## Search over biaxial strain in the plane normal to [001] for a target band gap of CdSe (zinc blende)

It is to be determined at which biaxial strain in the plane normal to [001] the band gap of CdSe (zinc blende) is 1.01 eV, with a tolerance of 0.01 eV. r2SCAN calculations in the unnamed code are used for this. The choice of setting is confined to 0, +0.5, +2, +2.5 and +3 %, as runs cannot be performed anywhere else.

A first run was made at +3 %, giving 0.87 eV. The first run was made at an end of the available range, and the value obtained was too low. Only settings on one side therefore remain, and +2.5 % is used next. A value of 0.89 eV is obtained. A linear estimate from the last two runs places the target near -0.50 %. The closest available setting is 0 %, where 1.04 eV was obtained. Drawing a straight line through the last two results gives about +0.50 % for the target. At +0.5 %, the nearest setting available, 1.01 eV was found. The tolerance is met, so the search is ended here.